## Searching crystals of four elements for a target degree of spin polarisation near the Fermi level

We look for a crystal among 10 crystals of four elements whose degree of spin polarisation near the Fermi level is 79.5 %, to within 3.0 %. Each candidate is calculated separately with r2SCAN, using the unnamed code. All structures come from a preceding relaxation carried out with PBEsol. The table below lists the mean atomic mass of each candidate, which is already known.

```
candidate	mean atomic mass (u)
Y2TiCoO6 (Fm-3m)	38.1
Mn4Co4CO (P4/mmm)	48.3
Sr2Mn2ZnSn3 (I4mm)	88.3
Nd2GaAu2Bi (P-6m2)	160.2
Ca2TiCrO6 (P4/mmm)	27.6
Y2MnFePb2 (P-4m2)	117.2
Y2MnNiPb2 (P-4m2)	117.6
Co4Ni4CN (P4/mmm)	49.7
Pr2TiCoO6 (Fm-3m)	48.5
Sr2Mn2ZnAs3 (I4mm)	71.9
```

Previous results for crystals of four elements suggest a rule we can use here: a higher mean atomic mass mostly comes with a lower degree of spin polarisation near the Fermi level. We pick candidates accordingly. The first calculation, for Y2MnNiPb2, gives 2.3 %. Too low. The next candidate should have a lower mean atomic mass, so we take Ca2TiCrO6, whose mean atomic mass is 27.6 u. Result: 100.0 %. Joining the two latest results by a straight line, we expect the target near a mean atomic mass of 46.5 u. We take Mn4Co4CO, whose mean atomic mass of 48.3 u is nearest, and obtain 48.4 %. Linear estimate from the last two points: a mean atomic mass of about 35.8 u. The closest remaining candidate is Y2TiCoO6, at 38.1 u, and it yields 84.6 %. The search ends here without a match. The results so far and the rule that guided the search indicate that the wanted crystal should have a mean atomic mass between 38.1 u and 48.3 u, but none of the untried candidates falls in that range. The closest result came from Y2TiCoO6, with 84.6 %. In all, four runs were made.